The task: among 14 crystals of space group I-43m, find a crystal with a density of 7.40 g/cm³, within 0.20 g/cm³. MACE 0.3.16 with MACE-MPA-0 calculates one candidate after another. The table below lists the mean atomic mass of each candidate, which is already known:

| candidate | mean atomic mass (u) |
|---|---|
| Lu3Sb5O12 | 66.28 |
| La3Sb5O12 | 60.88 |
| Eu3Sb5O12 | 62.83 |
| Na3SbSe4 | 63.33 |
| In | 114.82 |
| TaTl3Se4 | 138.75 |
| Eu3In4Pt4 | 154.13 |
| NbTl3Se4 | 127.74 |
| Li3SbS4 | 33.85 |
| Eu3In4Pd4 | 121.89 |
| Cu3SbS4 | 55.08 |
| Na3SbO3 | 34.10 |
| Na3SbS4 | 39.87 |
| VTl3Se4 | 122.50 |

To choose among the candidates, the search uses what earlier results show for crystals of space group I-43m, namely that a higher mean atomic mass mostly comes with a higher density. For In, the first candidate, the calculated density is 6.87 g/cm³. The result lies below the target. We therefore turn to NbTl3Se4, whose mean atomic mass of 127.74 u is higher, and obtain 6.85 g/cm³. NbTl3Se4 does not follow the rule of thumb: its result lies further from the target, so more than the mean atomic mass matters. A higher mean atomic mass should raise the value, so we try TaTl3Se4 (138.75 u) and find 7.37 g/cm³. So the search ends here, with the crystal it looks for.